## Finding the biaxial strain in the (100) plane that gives ZrHfO4 (P-4m2) a target density

The question is at which biaxial strain in the (100) plane the density of ZrHfO4 (P-4m2) reaches 8.22 g/cm³, within 0.02 g/cm³. I answered it with PBE calculations in VASP 6.6.1. My runs are limited to -1.2, 0, +1.2 and +2.4 %, with nothing in between.

First I tried 0 %. That gives 8.11 g/cm³. The current value is too low. I went to −1.2 % because stretching a crystal usually lowers its density, and that run returned 8.23 g/cm³. This is close enough to 8.22 g/cm³, so no further runs were needed.